The objective is a volume per atom of 11.32 Å³ for Fe3Ni8Pt (Pmmm), to within 0.03 Å³, by adjusting the biaxial strain in the (100) plane. Each run is a PBEsol calculation in VASP. Only the following settings can be evaluated: -3, -1.5, 0, +1.5 and +3 %.

At -3 %, the initial run gives 10.76 Å³.

The value so far is too low. Since stretching a crystal usually gives it more volume, the next run uses -1.5 %, which gives 10.91 Å³.

The linear estimate based on the last two runs is approximately +2.6 %. The closest setting that can be used is +3 %, and it yields 11.31 Å³.

The result agrees with the target of 11.32 Å³ within the tolerance, so no further runs are needed.